This search targets a band gap of 0.88 eV (within 0.10 eV) among 12 crystals that contain indium. I calculate candidates one by one with WC in Quantum ESPRESSO. For the crystal structures, I relied on a prior relaxation performed with PBEsol.

The following table lists the mean atomic mass of all candidates, which is known beforehand.

\begin{tabular}{lr}
\hline
candidate & mean atomic mass (u) \\
\hline
YIn3N4 (R-3m) & 61 \\
InAlN2 (P3m1) & 42 \\
Zn2GaIn3O8 (R-3m) & 48 \\
In7As2P3N2 (Cm) & 77 \\
Ga3InP4 (P-4m2) & 56 \\
Ga2InSb3 (I-4m2) & 103 \\
Ga2In4Sb3As3 (C2) & 99 \\
YIn2N3 (P-3m1) & 60 \\
ScAl2InO6 (R3) & 31 \\
Sc2InN3 (Immm) & 41 \\
InAgAu2 (Pmm2) & 154 \\
YGa2InO6 (R3) & 44 \\
\hline
\end{tabular}

Since earlier results for crystals that contain indium mostly pair a higher mean atomic mass with a smaller band gap, I use the mean atomic mass to pick which candidate to try. A first calculation for Zn2GaIn3O8 yields 1.34 eV. The result exceeds the target. I therefore choose YIn3N4, whose mean atomic mass is higher at 61 u, and obtain 0.64 eV. A straight line through the last two results puts the target at a mean atomic mass of about 57 u. Of the remaining candidates, Ga3InP4 (56 u) comes closest and gives 1.22 eV. Since the value is too high, the next candidate should have a higher mean atomic mass. I take YIn2N3 (60 u), which yields 0.90 eV. This crystal is the one sought, as its value is close enough to 0.88 eV to meet the tolerance.